Finding the biaxial strain in the (0001) plane that gives KBrO3 (R3m) a chosen effective hole mass

For KBrO3 (R3m), we look for the biaxial strain in the (0001) plane at which the effective hole mass comes to 1.390 mₑ, within 0.010 mₑ. Each run is a calculation with GLLB-SC in GPAW. Before these calculations, the structures had been relaxed with another method, PBE. Calculations are available only at the following settings: -3, -2, -1 and 0 %.

Our starting point is 0 %, which gives 1.688 mₑ. Since the first run already sat at one end of the range of settings and its value was too high, the remaining candidates all lie on one side of it. Of these, -2 % comes next, and it gives 1.452 mₑ. The change was in the right direction but not large enough. So we move further, to -3 %, which gives 1.390 mₑ. The result lies within the tolerance, so no further runs are needed.